In this exercise, the pressure is varied until the minimum optical phonon frequency of NaBiS2 (R-3m) lies within 0.8 cm⁻¹ of 98.6 cm⁻¹. The minimum optical phonon frequency is calculated with PBEsol in the unnamed code. For this exercise, the available settings are limited to 0, 1.5, 3 and 4.5 GPa.

The search begins at 0 GPa, which gives 92.1 cm⁻¹.

Since the starting setting was an extreme one and its result came out too low, the search can only move in one direction. Trying 1.5 GPa gives 98.1 cm⁻¹. Since this is within the tolerance, no further runs are needed. In total the search took two runs.